The question is at which pressure the volume per atom of SrTi2SnSe6 (P4/mmm) reaches 24.7 Å³, within 0.1 Å³. I answer it with PBE calculations in GPAW. I can run the calculations at 0, 1.5, 3, 4.5 and 6 GPa and at no other settings.

I start at 0 GPa and get 25.1 Å³. At this point the result is too high, and pressure lowers the volume per atom. That points to 1.5 GPa, and the run there gives 24.5 Å³. Although 24.7 Å³ falls between the results for the neighbouring settings 0 GPa and 1.5 GPa, neither of them comes within the tolerance, so the search ends without a match. Of the two, 1.5 GPa comes closest with 24.5 Å³, and interpolating linearly between them puts the target near 1.0 GPa.